### Finding a suitable effective hole mass among crystals of space group Cm

Which of 15 crystals of space group Cm has an effective hole mass of 1.015 mₑ, within 0.040 mₑ? The effective hole mass was calculated for one candidate at a time with PBEsol in GPAW 26.7.0.

The table below gives, for each candidate, the band gap obtained in earlier calculations.

```
candidate	band gap (eV)
Al5InAs5P	1.37
ZnPbS2	0.95
Al2GaIn2Sb5	0.41
Mg3Cd3Se2S4	0.51
CsNa3Se6	0.75
AlGa5As6	0.56
MgCd4HgSe3S3	0.70
AlIn2As3	0.30
YScIn2N4	1.22
Zn3HgS4	1.16
Mg4IBr7	2.88
Rb3Ge3I6Br2Cl	0.51
Al6Sb2As3P	1.03
CdHgSn2Te4	0.40
ZnCd2Sn3O6	1.06
```

Earlier results for crystals of space group Cm show that those with a larger band gap mostly have a larger effective hole mass. This tendency guides the choice of the next candidate. Starting with CdHgSn2Te4, the result is 0.244 mₑ. The next candidate is YScIn2N4, selected for its larger band gap of 1.22 eV, since the previous value was too low. Its result is 0.557 mₑ. The value lies below the target. Al5InAs5P, whose band gap is larger at 1.37 eV, is therefore calculated next and gives 0.227 mₑ. Against the rule of thumb, Al5InAs5P takes the result further from the target. This indicates that the band gap does not account for everything, and the search is continued. To raise the result, a candidate with a larger band gap is needed. Mg4IBr7, at 2.88 eV, gives 1.024 mₑ. Since the value is within the tolerance, this crystal is identified as the one sought, and no further candidates need to be examined.